At which pressure does the lattice parameter a of PdS (P4_2/m) come to 6.54 Å? We accept results within 0.01 Å. The calculations use PBE in CP2K. The runs are limited to 0, 3, 6 and 12 GPa.

We start at 12 GPa. The result is 6.34 Å.

The value so far is too low. We know that pressure usually shortens the lattice parameters. So the next run used 3 GPa. It gave 6.48 Å.

We draw a straight line through the last two results. It meets the target at about -0.9 GPa. So we run at 0 GPa, the closest available setting, and get 6.54 Å.

So the target of 6.54 Å is met within the tolerance. It took three runs.